The goal is a minimum direct gap of 6.26 eV, within 0.01 eV, for HfSe2 (CdI2 type). The setting to adjust is the shear strain between [11-20] and [1-100], and each run uses ωB97X in VASP. Before these calculations, the structures had been relaxed with another method, HSE06+D3. You may choose from 0, +1.12, +2.25 and +3.38 %, and no other settings are possible.

The first run, at 0 %, gives 6.53 eV.
Since the starting setting was an extreme one and its result came out too high, the search can only move in one direction. Trying +1.12 % gives 6.44 eV.
Next, a linear estimate from the last two runs gives about +3.4 %, so the run is made at +3.38 %. It gives 6.26 eV.
With this, the result is within the tolerance and we stop after three runs.